Minimum direct gap screening across crystals of four elements

Target: a minimum direct gap of 1.0 eV, within 0.2 eV, among 9 crystals of four elements. Each candidate is calculated separately with HSE06@PBE in GPAW. The calculations used structures previously relaxed with r2SCAN.

For all candidates the mean atomic mass is available in advance, as listed below.

```
candidate   structure  mean atomic mass (u)
LaLuAl2O6      P4/mmm                    46
Al2Ga6AsP7       P3m1                    48
AlPb2BiO6       Fm-3m                    75
SrCaZr2O6       I-42m                    41
YAl2BiO6        P-3m1                    45
Cd6Te4SeS          P3                   108
MgCdHgSe3        P3m1                    96
ZrHf2SnSe8      I-42m                   100
KAs4IO6        P6/mmm                    47
```

The selection uses a trend seen in earlier results for crystals of four elements: a higher mean atomic mass mostly comes with a smaller minimum direct gap.

The first candidate is Al2Ga6AsP7. Its minimum direct gap comes out as 2.1 eV. The value is above the target. The next candidate, AlPb2BiO6, has a higher mean atomic mass (75 u) and gives 1.7 eV. Since the result exceeds the target, the search turns to MgCdHgSe3, whose mean atomic mass is higher, at 96 u. Its result is 1.0 eV. This is within the tolerance of the target, so this crystal is the one sought.